Looking through crystals of space group R-3m for the right minimum direct gap

Which of these 9 crystals of space group R-3m has a minimum direct gap of 5.1 eV, within 0.2 eV? I calculated the minimum direct gap one candidate at a time with G0W0@PBE in VASP. These runs start from structures that PBE had already relaxed.

The candidates, with their mean atomic mass, which is known already:

```json
[
  {"candidate": "Li2BrCl", "mean atomic mass (u)": 32.31},
  {"candidate": "Cs2O", "mean atomic mass (u)": 93.94},
  {"candidate": "Sr2TeO", "mean atomic mass (u)": 79.71},
  {"candidate": "ZrHfO4", "mean atomic mass (u)": 55.62},
  {"candidate": "NaBiF4", "mean atomic mass (u)": 51.33},
  {"candidate": "Na2BrCl", "mean atomic mass (u)": 40.33},
  {"candidate": "MgGeN2", "mean atomic mass (u)": 31.24},
  {"candidate": "K2BrCl", "mean atomic mass (u)": 48.39},
  {"candidate": "YInN2", "mean atomic mass (u)": 57.94}
]
```

For crystals of space group R-3m, previous results show the minimum direct gap is mostly smaller where the mean atomic mass is higher. We use this to pick the next candidate.

1. Na2BrCl goes first and comes out at 6.9 eV.
2. That's too high, so next is a crystal with a higher mean atomic mass: ZrHfO4, at 55.62 u. It gives 5.0 eV.

So this crystal is the one, and no further candidates need checking.